Band gap of crystals that contain aluminium: search for a target value

The task is to find which of 12 crystals that contain aluminium has a band gap of 1.876 eV, within 0.080 eV. The band gap is calculated for one candidate at a time with RPBE in GPAW. Geometry relaxation had been carried out with r2SCAN and was not repeated here.

Candidates and their known mean atomic masses:

```
candidate     structure  mean atomic mass (u)
AlGaIn2Sb4        P-4m2                101.67
ScAl2       cubic Laves                 32.97
AlCu6Ir            R-3m                 75.06
AlCd7            P4/mmm                101.73
AlInO3               Cm                 37.96
Al6As5P              Pm                 47.29
Al3Sb2As           Imm2                 66.56
YScAlInN4            Cm                 41.46
AlPt              P2_13                111.03
AlGaO3               Cm                 28.94
Al2SnPbO6           R32                 47.59
Al6Sb3As2P           Pm                 59.00
```

Among crystals that contain aluminium, a higher mean atomic mass has mostly been found together with a smaller band gap in earlier results. This trend is used to select candidates.

For AlGaO3, the first candidate, the calculated band gap is 3.393 eV. Above target. Next is Al3Sb2As, with a higher mean atomic mass (66.56 u). Result: 1.139 eV. Fitting a straight line to the last two points, the target corresponds to a mean atomic mass near 54.26 u. Al6Sb3As2P, at 59.00 u, is the nearest candidate left and yields 0.760 eV. Contrary to expectation, Al6Sb3As2P lies further from the target. Factors other than the mean atomic mass evidently matter, and the search goes on. Since the value is below the target, AlInO3 is chosen next for its lower mean atomic mass of 37.96 u. It yields 1.913 eV. This is the required crystal. The search is complete after four runs.